I looked for a crystal among 12 films that contain magnesium with a work function of 2.761 eV within 0.060 eV, calculating one candidate at a time with PBE in VASP 6.6.1. The mean nearest-neighbour distance for each candidate, from earlier calculations:

```
candidate       crystal structure                    film  mean nearest-neighbour distance (Å)
MgIn3Ag2(101)                   –  9 Å, Mg at the surface                                 2.84
LiMg2(0001)              P6_3/mmc                   7.6 Å                                 3.10
MgIn2N2(11-20)               R-3m                   5.0 Å                                 2.12
Li2MgCd(110)              Heusler                   4.7 Å                                 2.95
Li2LuMg(110)              Heusler                   7.5 Å                                 2.95
Ca6MgAu(100)                 C2/m                   5.9 Å                                 3.14
MgCd(110)                       –  8 Å, Cd at the surface                                 2.98
MgPtSb(110)          half-Heusler                   9.0 Å                                 2.66
SrMg2(10-10)             P6_3/mmc                  11.2 Å                                 3.31
MgAlPd2(110)                    –  9 Å, Al at the surface                                 2.65
MgAl(10-10)                  R-3m                   3.5 Å                                 2.86
Mg3Zn5In2(100)                  –  8 Å, In at the surface                                 2.78
```

Earlier results for films that contain magnesium point to a rule that holds for most of them: a larger mean nearest-neighbour distance goes with a smaller work function. The candidates were picked on that basis.

The search begins with LiMg2(0001), whose work function is 3.808 eV.

Above the target. SrMg2(10-10) has a larger mean nearest-neighbour distance, 3.31 Å, and gives 2.767 eV.

This is the crystal I was looking for, so the search ends here.